### Locating a target value of ionisation energy among films with (001) faces

The aim of this search is to identify, among 15 films with (001) faces, one whose ionisation energy equals 5.249 eV to within 0.100 eV. Each candidate was calculated individually with Quantum ESPRESSO at the PBEsol level.

For reference, the values of mean nearest-neighbour distance obtained in earlier calculations are summarised below for all candidates.

```
candidate       crystal structure    film  mean nearest-neighbour distance (Å)
MoPbO4(001)                I4_1/a   6.0 Å                                 1.89
SiGeO4(001)               P-42_1m  16.7 Å                                 1.80
Sb2O3(001)                   Pccn   5.4 Å                                 1.99
CdAs(001)                    Pbca   8.0 Å                                 2.54
ZrO2(001)                I4_1/amd  13.3 Å                                 2.07
ZrGeO4(001)                I4_1/a  13.2 Å                                 1.84
MgZr2O5(001)                 Cmcm  15.6 Å                                 1.99
PbS(001)                rock salt  14.8 Å                                 2.83
BeO(001)                 P4_2/mnm   8.1 Å                                 1.58
K2MnF4(001)                I4/mmm  19.7 Å                                 2.24
ZrHfO4(001)                P2_1/c   8.0 Å                                 2.01
SnS2(001)                   Fd-3m   5.2 Å                                 2.48
ZnO(001)                rock salt   4.3 Å                                 2.11
CsCl(001)               rock salt  10.4 Å                                 3.41
BaLa2HfO6(001)             P2_1/c  17.4 Å                                 2.18
```

The choice of the next candidate draws on earlier results for films with (001) faces, in which a larger mean nearest-neighbour distance was mostly accompanied by a lower ionisation energy.

For BaLa2HfO6(001), taken first, the result is 4.015 eV.

The result is under the target, so we moved to SiGeO4(001), a crystal with a smaller mean nearest-neighbour distance (1.80 Å). Its value is 6.394 eV.

The value lies above the target. The next candidate, ZnO(001), has a larger mean nearest-neighbour distance of 2.11 Å and yields 5.287 eV.

The search thus ends with this crystal, whose value agrees with the target of 5.249 eV within the tolerance.